Task: determine the biaxial strain in the (0001) plane for which the mean nearest-neighbour distance of Sr2NCl (R-3m) equals 2.694 Å to within 0.003 Å, using PBEsol calculations in SIESTA. Calculations can only be run at the following settings: -2, -1, 0, +1 and +2 %.

The first run, at +2 %, gives 2.746 Å. So far the result is too high, and stretching a crystal usually moves its atoms apart. This points to +1 %, where we obtain 2.733 Å. Linearly, the target would lie at about -2.0 %. The closest setting available is -2 %. It gives 2.695 Å. This meets the target: at -2 % the value is 2.695 Å, against 2.694 Å, after three runs.